The task is to find the biaxial strain in the (0001) plane that brings the in-plane stress of Ta2C (CdI2 type) to -8.532 GPa, within 1.000 GPa. Each run is a calculation with PBE in VASP. Runs are possible at -2, -1, +1 and +2 %, and at no other setting.

At +1 %, the starting point, the value is 5.341 GPa.

So far the result is too high. It is known that more stretching needs more tensile stress. The search therefore moves to -2 %. The value there is -11.932 GPa.

On a linear estimate, the target lies at about -1.4 %. The nearest setting we can use is -1 %. There the value is -5.751 GPa.

The target of -8.532 GPa falls between the results of -2 % and -1 %, which are adjacent settings. Both miss the tolerance. We therefore report -1 % as the closest, with -5.751 GPa. A linear estimate gives about -1.4 % for the target.